# Which of the crystals of space group P3m1 has the target minimum direct gap?

Among 9 crystals of space group P3m1, we want one whose minimum direct gap comes to 6.03 eV, within 0.20 eV. Calculations run one candidate at a time with HSE06@PBE in GPAW 26.7.0. For the structures, we relied on a prior relaxation with PBE. The following table gives the known mean atomic mass of each candidate.

\begin{tabular}{lr}
\hline
candidate & mean atomic mass (u) \\
\hline
MgCd3Te2Se2 & 96.83 \\
La3YO6 & 60.16 \\
Mg2Cd2HgSe5 & 86.89 \\
AlGa5As5P & 65.10 \\
CsRbGeF6 & 45.00 \\
SiGePb2C4 & 70.39 \\
Na2Li2Se3S & 41.10 \\
Ba2SrZr2SnO9 & 53.83 \\
Al2InSb3 & 89.01 \\
\hline
\end{tabular}

For crystals of space group P3m1, earlier calculations suggest that the mean atomic mass and the minimum direct gap tend to move in opposite directions: a higher mean atomic mass mostly means a smaller minimum direct gap. That guides which candidate to try.

Our first calculation is for Al2InSb3 and gives 1.06 eV. Too low a value calls for a lower mean atomic mass. The candidate Ba2SrZr2SnO9, with 53.83 u, is calculated next and gives 6.00 eV. This is the crystal we were looking for, so the search stops here.